## The Debye temperature of crystals that contain niobium and a search for a target value

There are 9 crystals that contain niobium to choose from, and the one wanted has a Debye temperature of 180.69 K, to within 10.00 K. Its Debye temperature is found by calculations with LDA in VASP, done for one candidate after another.

From previous calculations, the mean nearest-neighbour distance is known for all of the candidates. These values are collected in the table.

| candidate | mean nearest-neighbour distance (Å) |
|---|---|
| TaNbN2 (Pmm2) | 2.199 |
| Ta2NbN3 (R32) | 2.202 |
| NbAlPb2O6 (P4/mmm) | 2.065 |
| NbB2 (P6/mmm) | 1.990 |
| TiNbRu2 (Heusler) | 2.663 |
| NbV (CsCl type) | 2.694 |
| Li2TaNbN4 (C2/m) | 2.116 |
| NaNbSeS (P-6m2) | 2.590 |
| HfNbN2 (P-6m2) | 2.197 |

Among crystals that contain niobium, the Debye temperature has mostly been found to decrease as the mean nearest-neighbour distance becomes larger in earlier results, so this helped decide which candidate to try next.

1. Starting with NbB2, the Debye temperature comes out as 901.75 K.
2. The result lies above the target, so NbV is tried next, as its mean nearest-neighbour distance is larger (2.694 Å). It gives 181.86 K.

The result is within the tolerance, which means this crystal is the answer, found after two runs.